# Selecting from crystals of four elements by mean nearest-neighbour distance

The task was to identify, among 14 crystals of four elements, a crystal with a mean nearest-neighbour distance of 2.2755 Å ± 0.0300 Å. I calculated candidates one by one using MACE-MPA-0 in MACE. The candidates and their known mean atomic mass are as follows.

| candidate | structure | mean atomic mass (u) |
|---|---|---|
| Li4MgPbO4 | C2/m | 32 |
| ZrHf2CN2 | C2 | 81 |
| Mg2Mn4SeS5 | P3m1 | 42 |
| Pd2Ru2SiGe | P-6m2 | 86 |
| BeSiCO | Pm | 16 |
| LiCuIr2O6 | R3 | 55 |
| TiAlCoAg | P4mm | 60 |
| Lu2Co3Ru3B4 | Cmmm | 73 |
| ScAl3In2N6 | P3m1 | 37 |
| KBaFe4As4 | C2/m | 70 |
| TlBiTeSe | C2/m | 155 |
| ZrCrSiN3 | P3m1 | 36 |
| ReWMoO9 | P3m1 | 51 |
| SrZnRuO4 | I4mm | 45 |

Earlier results for crystals of four elements show that those with a higher mean atomic mass mostly have a larger mean nearest-neighbour distance. I use this to guide the choice. Starting candidate: ZrCrSiN3, result 2.0197 Å. To bring the value up, I picked LiCuIr2O6, with a higher mean atomic mass (55 u), and got 1.9188 Å. The result for LiCuIr2O6 moved away from the target, against the rule of thumb, so mean atomic mass alone does not settle the matter. I continued the search. To bring the value up, I picked Pd2Ru2SiGe, with a higher mean atomic mass (86 u), and got 2.5150 Å. Linear estimate: mean atomic mass of about 74 u. Nearest remaining candidate: Lu2Co3Ru3B4, 73 u. Result: 2.2596 Å. That matches the target of 2.2755 Å within the tolerance, so this is the crystal I was after.